Calculations with r2SCAN in VASP were used to find at which strain along [001] under uniaxial stress the uniaxial stress of Si11GeN16 (P1) came to -7.11 GPa, within 0.70 GPa. Calculations could be carried out only at -2, -1, +1 and +2 %.

The run at +1 % came first and gave 3.57 GPa. The value so far was too high. Since more stretching needs more tensile stress, the next run used -1 %, which gave -3.58 GPa.

The straight line through the two most recent results crossed the target near -2.0 %. At -2 %, the nearest available setting, the result was -7.18 GPa. The result lay within the tolerance around the target of -7.11 GPa, so no further run was made.